Which of 10 crystals of space group Pc had a formation energy of -0.5171 eV/atom, within 0.1000 eV/atom? The formation energy was calculated for one candidate at a time with PBEsol in VASP 6.6.1. For each candidate, the volume per atom was known from previous calculations. These values are collected in the following table.

| candidate | volume per atom (Å³) |
|---|---|
| Na2BeSiO4 | 10.8 |
| MgZnCl4 | 26.9 |
| HfWO4 | 10.8 |
| TiWO4 | 9.9 |
| Hg2BiSbAs2 | 26.9 |
| CdSe2C2 | 17.0 |
| CaLi2ZrS4 | 19.0 |
| MgZnPI | 27.4 |
| ZrWO4 | 10.9 |
| TaNbAsP | 16.3 |

For crystals of space group Pc, earlier results suggested that a larger volume per atom usually meant a higher formation energy, so the search followed that lead.

The first candidate was MgZnCl4, with a formation energy of -1.4837 eV/atom. That was too low, so the next candidate had a larger volume per atom: MgZnPI, with 27.4 Å³. It gave -0.4890 eV/atom. This settled it: MgZnPI reached -0.4890 eV/atom, meeting the target of -0.5171 eV/atom after two runs.